Using VASP 6.6.1 with r2SCAN+D3(BJ), a series of runs for As (R-3m) was made to locate the biaxial strain in the (0001) plane that gives a maximum zone-centre phonon frequency without LO shift of 276 cm⁻¹ to within 2 cm⁻¹. Runs are restricted to -2.4, -1.2, 0, +1.2 and +2.4 %.

Starting at +2.4 %, the calculation yields 242 cm⁻¹. The first run was made at one end of the available range, and its result was too low. Only settings on one side of it therefore remain, and the next run uses 0 %, which gives 259 cm⁻¹. A linear estimate from the last two points puts the target near -2.4 %, so the next run is at -2.4 %, the closest available setting. It yields 277 cm⁻¹. With this value inside the tolerance, the search is complete.

The table below collects every run from the preceding text, in the order of execution.

| strain (%) | max. phonon at Γ, no LO shift (cm⁻¹) |
|---|---|
| 2.4 | 242 |
| 0 | 259 |
| -2.4 | 277 |